**Finding the pressure that gives LiAgSi2B2 (P-3m1) a chosen mean nearest-neighbour distance**

Let me now determine at which pressure the mean nearest-neighbour distance of LiAgSi2B2 (P-3m1) equals 2.2263 Å to within 0.0020 Å. I calculate it with PBE, running VASP 6.6.1. Runs are possible at 0, 1.5, 3, 4.5 and 6 GPa, and at no other settings.

Starting at 0 GPa, I find 2.2496 Å. The current result is too high. I use the fact that pressure usually brings the atoms closer together, so 1.5 GPa is the natural next step. It gives 2.2371 Å. A straight line through the last two runs reaches the target at about 2.8 GPa. The nearest setting available is 3 GPa, which gives 2.2258 Å. The result lies within the tolerance of the target, so I am done after three runs.